# Screening crystals that contain sulfur by formation energy

Calculations with VASP 6.6.1, using rev-vdW-DF2, are performed candidate by candidate in order to find which of 12 crystals that contain sulfur has a formation energy of -0.6828 eV/atom, within 0.0300 eV/atom.

The table below lists the volume per atom of each candidate, taken from calculations carried out previously.

```
candidate    structure  volume per atom (Å³)
Ga4In4Se7S          Pm                26.883
HfTaTe2S2         P2/m                24.161
Bi6Te3Se2S4         Cm                29.562
Ge2SeS          P2_1/c                22.290
NbWSe3S           P3m1                20.586
W3MoS8           P-6m2                17.903
ZrNbVS6           P3m1                19.414
PtTeS            P-6m2                21.444
NbSn2S6          P-3m1                21.616
TaReW2S8          P2/m                17.966
MgSnS3             R3m                21.442
BePb4Se4S         I4mm                26.783
```

Among crystals that contain sulfur, a larger volume per atom has generally gone together with a higher formation energy in earlier results. The search makes use of this. The first candidate is MgSnS3, whose formation energy comes out at -0.7711 eV/atom. The value lies below the target, and Ge2SeS, whose volume per atom of 22.290 Å³ is larger, is tried next. The result is -0.3176 eV/atom. Joining the last two results by a straight line suggests a volume per atom near 21.607 Å³. Among those left, NbSn2S6 (21.616 Å³) is the nearest and gives -0.6983 eV/atom. This is the crystal that was looked for, and no further candidates need be examined.